### Tuning the band gap of Zn2SeS (P-4m2) by biaxial strain in the (110) plane

The aim was to find the biaxial strain in the (110) plane at which the band gap of Zn2SeS (P-4m2) reached 2.212 eV, within 0.010 eV. This was done with G0W0@PBEsol calculations in VASP. Before these calculations, the structures had been relaxed using PBE. Only the settings 0, +0.8, +1.6 and +2.4 % were available for the runs.

Starting at 0 %, the first result was 2.391 eV.

Since the first run was at the limit of the range and gave too high a value, every remaining candidate lay on one side of it. The following run used +0.8 % and returned 2.317 eV.

A linear estimate from the last two runs put the target at about +1.94 %, so the next run was made at the nearest available setting, +1.6 %. It gave 2.244 eV.

The change had been in the right direction but too small, so +2.4 % was tried next and gave 2.172 eV.

The target of 2.212 eV lay between the results for +1.6 % and +2.4 %, which were neighbouring settings, but neither result was within the tolerance. The closer of the two was +1.6 %, with 2.244 eV. A straight line between the two results reached the target at about +1.96 %.